Using PET-OMat-S in UPET 0.3.1, candidates among 12 crystals that contain indium are calculated one by one until one has a maximum zone-centre phonon frequency without LO shift within 20.0 cm⁻¹ of 541.3 cm⁻¹.

From earlier calculations, the candidates have the bulk moduli shown in the table.

| candidate | structure | bulk modulus (GPa) |
|---|---|---|
| InB2AsP2 | I-4m2 | 104.0 |
| Li2InNi | F-43m | 56.8 |
| Ga2InBi3 | I-4m2 | 33.4 |
| InB4Sb5 | Cm | 76.3 |
| YIn2N3 | C2/c | 160.4 |
| AlGa2In3P6 | C2 | 68.3 |
| GaIn4Bi2P3 | Imm2 | 44.4 |
| Al3In2P5 | R3m | 72.0 |
| GaIn5As3P3 | P3m1 | 53.3 |
| AlIn3BiAs3 | Amm2 | 44.6 |
| GaIn2As2P | Immm | 60.5 |
| InCuAgPt | Pmmm | 123.9 |

To choose the next candidate, use the trend seen earlier for crystals that contain indium: those with a higher bulk modulus mostly have a higher maximum zone-centre phonon frequency without LO shift. The search begins with InB2AsP2, which gives 652.1 cm⁻¹. That is too high, so a crystal with a lower bulk modulus comes next: InB4Sb5, with a bulk modulus of 76.3 GPa. It gives 549.7 cm⁻¹. The search therefore ends here, after two runs, with the crystal that reaches 541.3 cm⁻¹.